The aim is to find the biaxial strain in the (001) plane at which TaNbN2 (Imm2) has a volume per atom of 10.13 Å³ (within 0.05 Å³), using PBEsol calculations carried out with Quantum ESPRESSO. Runs are restricted to -3, -1.5, 0, +1.5 and +3 %.

The first run, at 0 %, gives 10.64 Å³.
It is known that stretching a crystal usually gives it more volume. With the current value too high, -3 % is chosen next and yields 10.16 Å³.
The result meets the target of 10.13 Å³ within the tolerance, which ends the search.